### A target longitudinal speed of sound among crystals of space group R-3 that contain oxygen

Which of 9 crystals of space group R-3 that contain oxygen has a longitudinal speed of sound of 6.986 km/s, within 0.100 km/s? We calculated the longitudinal speed of sound one candidate at a time with LDA in VASP 6.6.1. For each candidate the mean nearest-neighbour distance is already known from earlier calculations:

| candidate | mean nearest-neighbour distance (Å) |
|---|---|
| ScAlO3 | 1.906 |
| La2YAlO6 | 2.028 |
| ScInO3 | 2.058 |
| TeSeO6 | 1.816 |
| MgSnO3 | 2.028 |
| YAlO3 | 1.951 |
| Li2ZrMoO6 | 1.929 |
| MgTiO3 | 1.889 |
| Ba6Na2BiSbO12 | 2.244 |

In earlier results for crystals of space group R-3 that contain oxygen, the longitudinal speed of sound was mostly lower where the mean nearest-neighbour distance was larger. The search uses this as a guide.

The first candidate is ScAlO3, whose longitudinal speed of sound comes out as 9.451 km/s. The value is above the target, and the next candidate therefore has a larger mean nearest-neighbour distance. For ScInO3, with 2.058 Å, the result is 7.077 km/s. That is close enough to the target, 6.986 km/s, and the search ends with this crystal after two runs.